The question considered here is at which strain along [001] under uniaxial stress the volume per atom of MgCu2SnS4 (I-4) reaches 20.361 Å³, to within 0.004 Å³. It is answered by calculations with PBEsol in GPAW. The available settings are restricted to -0.75, 0, +0.75 and +1.5 %, and no intermediate values can be computed.

At 0 %, the starting point, the result is 20.304 Å³. The next run uses +0.75 % and gives 20.331 Å³. This setting was chosen because the value so far was too low, and stretching a crystal usually gives it more volume. A straight line through the last two runs reaches the target at about +1.58 %. The nearest available setting is +1.5 %, which gives 20.358 Å³. The deviation from the target is within the tolerance, and the search ends here.